## Setting the share of Hf replaced by Zr to reach a chosen density of states near the Fermi level in Hf3AlN (Cmcm)

This section looks at the density of states near the Fermi level of Hf3AlN (Cmcm). We look for the share of Hf replaced by Zr where it equals 0.459 states/eV per atom, within 0.005 states/eV per atom. All runs use r2SCAN in the unnamed code. The runs are limited to 0, 33.3, 66.7, 83.3 and 100 %.

The first result, at 83.3 %, is 0.534 states/eV per atom. The result is too high. One run is not enough to show the direction. So we also run at 66.7 %, which gives 0.518 states/eV per atom. A straight line through the last two runs reaches the target at about 5 %. The nearest setting we can use is 0 %. It gives 0.459 states/eV per atom. This result is within the tolerance. The search took three runs in total.